The aim is a minimum direct gap of 3.498 eV (tolerance 0.007 eV) for LaYAl2O6 (I-42m), to be reached by varying the strain along [100] under uniaxial stress. Calculations use PBEsol in the unnamed code. Only the settings -1.6, -0.8, 0, +0.8 and +1.6 % are admissible for the calculations.

Starting from 0 %, the calculation gives 3.618 eV. Too high, but a single point leaves the direction open, so a second run follows at +0.8 %. It yields 3.634 eV. Since the value moved away from the target, the search turns to -0.8 %, which returns 3.563 eV. From a straight line through the last two runs, the target lies near -2.26 %. Running at the nearest setting, -1.6 %, yields 3.501 eV. The result is close enough to the target of 3.498 eV, so no further runs are needed.